Finding a target strain normal to the plane for ZrHfSe4 (Pc) by varying the biaxial strain in the (010) plane

At which biaxial strain in the (010) plane does the strain normal to the plane of ZrHfSe4 (Pc) reach 0.7 %, within 0.1 %? We answer this with calculations using PET-OMat-S in UPET. Runs are available at -2, -1, +1 and +2 % and at no other settings.

We start at −2 % and get 1.4 %.

A value that is too high can be corrected with some basic physics: a crystal that is stretched in a plane usually gets thinner across it. So we move to −1 %. This gives 0.7 %.

This is close enough: −1 % gives 0.7 %, so the target of 0.7 % is met after two runs.